We look for the share of Ge replaced by Zr that brings the density of SiGeO4 (P2) to 3.26 g/cm³, within 0.02 g/cm³, calculating each setting with PBEsol in VASP. The settings available for the runs are 0, 33.3, 66.7 and 100 %, and no others.

We start at 100 % and get 3.01 g/cm³. The value from the first run, made at the extreme setting, is too low. With only one direction left, we take 33.3 % next. The result is 3.34 g/cm³. The results at 33.3 % and 100 % enclose the target. Next comes 66.7 %, between them, which gives 3.25 g/cm³. That result is close enough to the target of 3.26 g/cm³, and we stop after three runs.